It was to be determined at which pressure the mean nearest-neighbour distance of CrMo3N4 (P-3m1) comes to 2.1005 Å within 0.0020 Å. Calculations were performed with SevenNet at the SevenNet-0 level. The accessible settings are restricted to 0, 5, 10 and 15 GPa, and no runs are possible at any other value.

Initially, 0 GPa was used, and 2.1384 Å was obtained. So far the result is too high. It is known that pressure usually brings the atoms closer together. Accordingly, 5 GPa is chosen as the next setting, and 2.1242 Å is obtained.

A linear estimate from the two most recent runs gives about 13.3 GPa. Since 15 GPa is the nearest available setting, it was used. The result was 2.0999 Å. This lies within the tolerance, and the search is ended.